**Finding the thickness of a film with (100) faces that gives Te8Se (C2) the band gap we want**

We run VASP with PBEsol on Te8Se (C2) and change the thickness of a film with (100) faces until the band gap lands on 0.51 eV, within 0.03 eV. The runs are limited to 3.7, 7.4, 11.1 and 14.8 Å, and nothing in between.

We start at 11.1 Å and get 0.58 eV. That is too high, and one run doesn't tell us which way to go, so we try 3.7 Å next, which gives 1.01 eV. The last step takes us further off, so we switch sides and run 14.8 Å. It gives 0.51 eV. That is within the tolerance, so we stop here after three runs.